Which of 16 crystals of space group P4mm comes to a formation energy of -1.64 eV/atom, within 0.07 eV/atom, is found by calculating the candidates one after another with rev-vdW-DF2 in VASP. The starting point is the mean nearest-neighbour distance of each candidate, which earlier calculations have already supplied:

```
candidate   mean nearest-neighbour distance (Å)
CdSn5O6                                    2.23
GeSnO2                                     2.14
ZnSn2O3                                    2.13
Au2Rh2TeC                                  2.32
CdCuSn2O4                                  2.14
MgZnSnO3                                   2.05
Mn2PCl                                     2.35
Cu2TeS                                     2.39
CaSnI2F2                                   2.70
Ta3Nb3CN5                                  2.21
ZnCuSn2O4                                  2.05
Ge4SnTe4Se                                 2.87
Nb3Mo3CN5                                  2.17
CdSnSe2                                    2.77
MgSn2O3                                    2.12
GeSn5O6                                    2.21
```

Previous results for crystals of space group P4mm point to a pattern. Those with a larger mean nearest-neighbour distance tend to have a higher formation energy, and this pattern steers the search. First in line is Nb3Mo3CN5, with a result of -0.67 eV/atom. The result is above the target. Turning to a crystal with a smaller mean nearest-neighbour distance, we pick MgZnSnO3 (2.05 Å) and get -1.67 eV/atom. With this, the target of -1.64 eV/atom is met within the tolerance, and the search among the crystals is over.